Among 10 crystals that contain boron, we look for one with a band gap of 1.0 eV, to within 0.1 eV. Candidates are calculated one after another with LDA in PySCF. Before these calculations, all structures were relaxed with a different method, r2SCAN+rVV10. The mean atomic mass of each candidate is already known and is listed below.

```
candidate         mean atomic mass (u)
InBN2 (P-62m)                       38
ScBN2 (P-62m)                       21
BN (Fmm2)                           12
InBN2 (P3m1)                        38
B2PN (Pm)                           17
BN (zinc blende)                    12
B2PN (Amm2)                         17
Al2B2PN3 (P-6m2)                    19
ScBN2 (P3m1)                        21
GaBN2 (P3m1)                        27
```

Earlier results hold a useful trend for crystals that contain boron. Their band gaps mostly fall as their mean atomic masses rise, so a higher mean atomic mass points to a smaller band gap, and this guides the choice. The first candidate is BN (zinc blende), with a band gap of 4.5 eV. Above the target: the next choice is InBN2 (P-62m), with a higher mean atomic mass of 38 u, giving 1.0 eV. Its value matches the target of 1.0 eV within the tolerance, so this is the crystal we were looking for.